### Selecting from crystals that contain chlorine by density

Calculations with PBE in VASP, done for one candidate at a time, are used to find which of 11 crystals that contain chlorine has a density of 2.76 g/cm³, within 0.30 g/cm³.

Already available for all candidates is the mean atomic mass, listed here.

```
candidate,structure,mean atomic mass (u)
Cs2Cl,R-3m,100.4
AlSi2Cl,P-6m2,29.7
Be2SbCl,Cmmm,43.8
Zr2Cl,Pn-3m,72.6
NbCrCl,P4/nmm,60.1
Pd3Cl,Cu3Au type,88.7
HfCl4F,P4/mmm,56.5
SnCl,I-4m2,77.1
Au3ClO,Pm-3m,128.5
Li3ScCl3,P6_3mc,24.6
RuSiCl,P4/nmm,54.9
```

Since earlier results for crystals that contain chlorine show a higher density mostly where the mean atomic mass is higher, the candidates are chosen with this in mind.

1. For NbCrCl, the first candidate, the result is 5.23 g/cm³.
2. For AlSi2Cl, chosen for its lower mean atomic mass of 29.7 u after a result that was too high, the calculation gives 2.46 g/cm³.

The target of 2.76 g/cm³ is met within the tolerance by this crystal, and no further candidates are needed.